**Identification of a crystal with a prescribed shear modulus among crystals that contain silicon**

A shear modulus of 27.60 GPa, within 4.00 GPa, is sought among 11 crystals that contain silicon. For this purpose, the candidates are calculated individually with UPET at the PET-OMat-S level. The volume per atom of each candidate, known from earlier calculations, is listed in the following table.

```
candidate	structure	volume per atom (Å³)
PdIrSi	P-62m	14.451
Co2IrSi6	Immm	13.821
Si4PbC5	I-4	11.755
Hf3Co3Si2Ge	P-6	14.706
NbSi2Ge2C	Imm2	17.935
WSiGe	Cm	14.542
Ni8Si5Ge3	Pm	12.689
VMn3Fe4Co4Si4	P-43m	11.077
Hf2TaSiC2	P3m1	14.013
Y3Si2I	P-3m1	27.673
Si11Sn	C2	21.446
```

The choice of the next candidate was guided by earlier results for crystals that contain silicon, according to which the shear modulus mostly falls as the volume per atom rises.

Starting with NbSi2Ge2C, a value of 36.04 GPa is obtained. As the value exceeds the target, a candidate with a larger volume per atom is chosen, namely Si11Sn (21.446 Å³), which yields 55.02 GPa. The result for Si11Sn departs from the target despite the rule of thumb. Since the volume per atom is evidently not all that matters, the search is continued with the remaining candidates. Since the value is too high, the search moves to a larger volume per atom. For Y3Si2I, with 27.673 Å³, 26.69 GPa is obtained. As this value lies within the tolerance of the target, the search among the crystals was concluded with this candidate.